At what strain along [100] under uniaxial stress does Ni3PdSi4 (Pm) get a uniaxial stress of -0.98 GPa, within 0.20 GPa? Calculations with PBE in VASP 6.6.1 answer that. Keep in mind that calculations could only be done for -1, -0.5, +0.5 and +1 %.

At +1 %, the first calculation comes out at 2.00 GPa.

The value so far is too high. Since more stretching needs more tensile stress, the next setting to try is -0.5 %, which gave -0.97 GPa. That matches -0.98 GPa within tolerance, so the search is done.